The aim is the strain along [100] under uniaxial stress giving V2O5 (P2_1/m) a volume per atom of 11.58 Å³, within 0.01 Å³, found by rVV10 calculations in the unnamed plane-wave code. The computed data cover only the settings -1.2, 0, +1.2 and +2.4 %.

The first run, at +1.2 %, gives 11.72 Å³.

The result is too high, and because stretching a crystal usually gives it more volume, the correction points toward 0 %. The run there gives 11.65 Å³.

A linear estimate places the target at about -1.2 %. The run at the nearest setting, -1.2 %, yields 11.57 Å³.

The target of 11.58 Å³ is thus met within the tolerance.

A complete list of the runs, in the order made, follows.

\begin{tabular}{lr}
\hline
strain (\%) & volume per atom (Å³) \\
\hline
1.2 & 11.72 \\
0 & 11.65 \\
-1.2 & 11.57 \\
\hline
\end{tabular}